For ZnGeP2 (I-42d), I searched for the share of P replaced by As that gives a mean nearest-neighbour distance of 2.4246 Å within 0.0050 Å, using calculations with PBE in CP2K. I could only run the calculations at 0, 25, 50, 75 and 100 %.

The first calculation was at 50 %, and the result was 2.4134 Å.

The value was below the target, but with only one run I did not know in which direction to change the setting. I therefore tried 0 % next and got 2.3719 Å.

From a linear estimate based on the last two runs, the target should be at about 63 %. I ran the closest available setting, 75 %, and got 2.4259 Å.

Because this result is within the tolerance of the target, I did not need any further runs.